Target: a mean nearest-neighbour distance of 2.5759 Å ± 0.0040 Å for TiNbGe4 (F222). Setting varied: pressure. Method: PET-OMAD-S in UPET. Runs are available only at 0, 5, 10 and 20 GPa.

Run 1 at 0 GPa: 2.6243 Å.

Because pressure usually brings the atoms closer together, a value that is too high calls for a move toward 10 GPa. That run gives 2.5767 Å. This meets the target of 2.5759 Å within the allowed deviation. No further runs are needed.